Among 14 crystals that contain carbon we look for a crystal whose density is 12.052 g/cm³ to within 0.200 g/cm³. Each candidate is calculated separately with LDA, using SIESTA. Known mean atomic masses of the candidates:

```
candidate          mean atomic mass (u)
GeSn2C2 (R3m)                     66.81
Si3C5 (P-43m)                     18.04
TaV3C4 (P-6m2)                    47.73
Ti4CN3 (Cmmm)                     30.69
ZrTa2C3 (C2/c)                    81.53
TaBiC2 (P3m1)                    103.49
Nb2SiC (R-3m)                     56.48
SiGe3Sn3C (P3m1)                  76.76
TiNbCN (R3m)                      41.70
Sn2CO2 (I-4m2)                    56.29
ScNbC2 (R-3m)                     40.47
Si3Ge2SnC2 (P3m1)                 46.53
ZrTiC (R3m)                       50.37
V4Ge3Sn2C3 (P3m1)                 57.93
```

Earlier results for crystals that contain carbon show that those with a higher mean atomic mass mostly have a higher density. This guides the choice of candidates.

The search begins with V4Ge3Sn2C3, and the result is 6.013 g/cm³. A candidate with a higher mean atomic mass should bring the value up. The next one is ZrTa2C3, whose mean atomic mass is 81.53 u, and it gives 11.989 g/cm³. This matches the target of 12.052 g/cm³ within the tolerance. The crystal sought has been found.